Using PBE+D3(BJ) in VASP, we search for the biaxial strain in the (010) plane at which the density of WMo3S8 (Pmm2) comes to 6.14 g/cm³, allowing a deviation of 0.03 g/cm³. We can run the calculation only at -3, -1.5, 0, +1.5 and +3 %.

A first calculation at 0 % returns 5.82 g/cm³. The value so far is too low. Since stretching a crystal usually lowers its density, the next run moves to -1.5 %, which gives 5.97 g/cm³. The last two runs, joined by a straight line, point to roughly -3.2 %. We choose -3 %, the nearest available setting, and find 6.12 g/cm³. The value falls within the tolerance, which concludes the search.